The task is to find the strain along [010] under uniaxial stress that gives Li2SiO3 (Cmc2_1) a minimum direct gap of 5.52 eV, to within 0.01 eV. The runs use LDA in GPAW 26.7.0. Calculations are available only at the following settings: 0, +1.2, +2.4 and +3.6 %.

At +3.6 %, the result is 5.49 eV.

The opening run took the outermost setting and fell short of the target. This leaves a single direction open. Moving to +2.4 % gives 5.53 eV.

That falls within the tolerance, which ends the search. It took two runs in total.